The number of layers is sought at which MoS2 (P6_3/mmc) has an electron affinity of 4.35 eV (tolerance 0.01 eV). Runs are done with PBE+D3(BJ) in VASP. Runs can only be made at the following settings: 1, 2, 3 and 5 layers.

The initial calculation is made at 2 layers and returns 4.19 eV. This is too low, and the direction is not yet known. A second run at 1 layer gives 4.10 eV. Moving the other way, to 3 layers, gives 4.27 eV. Not far enough yet. At 5 layers, further along, the value is 4.34 eV. This is within tolerance of the target, and the search ends.